We want to find the biaxial strain in the (0001) plane at which Ge3N4 (P6_3/m) has a mean nearest-neighbour distance of 1.844 Å, give or take 0.001 Å. To find it, we run PET-OMAD-S in UPET. We can only run the calculation at a fixed set of settings, namely 0, +0.5, +1 and +1.5 %.

The first run, at 0 %, gives 1.836 Å. The current value is too low. It is known that stretching a crystal usually moves its atoms apart. Following that, the next setting is +0.5 %, with a result of 1.840 Å. Using a straight line through the two latest runs, we'd expect the target at about +1.00 %. We run the nearest setting, +1 %, and get 1.844 Å. Since this is within the tolerance of the target value, there is no need for another run.

The runs from the steps above are collected in the table below, in order.

| strain (%) | mean nearest-neighbour distance (Å) |
|---|---|
| 0 | 1.836 |
| 0.5 | 1.840 |
| 1 | 1.844 |